Among 11 crystals that contain lithium, one with a Debye temperature of 185.0 K is sought, within 10.0 K. The Debye temperature comes from MACE-MPA-0 runs in MACE 0.3.16, one candidate after the other.

For every candidate the mean atomic mass is known in advance:

| candidate | mean atomic mass (u) |
|---|---|
| Li2ZrSiO5 (P4/nmm) | 23.69 |
| LiGaNiCl6 (P-31c) | 38.67 |
| Li6ZnCl8 (Fm-3m) | 26.04 |
| Li2GaInO4 (P2/m) | 32.80 |
| LiPO2 (R-3m) | 17.48 |
| Li6NCl3 (P-3m1) | 16.20 |
| LiInTe2 (Fd-3m) | 94.24 |
| Li16Ta2As8O (R-3) | 40.31 |
| Li2In2SiGe3O12 (P1) | 34.07 |
| LiHgO (P4/mmm) | 74.51 |
| SrLi8CdB4O12 (P2/m) | 18.88 |

Among crystals that contain lithium, a higher mean atomic mass has mostly gone with a lower Debye temperature in earlier results. The choice follows this trend.

First: LiGaNiCl6. Result: 307.2 K. Above the target. LiHgO has a higher mean atomic mass, 74.51 u, and gives 255.2 K. The last result is too high. A higher mean atomic mass points to LiInTe2 (94.24 u), which gives 190.3 K. That matches 185.0 K within the tolerance. The search stops after three runs.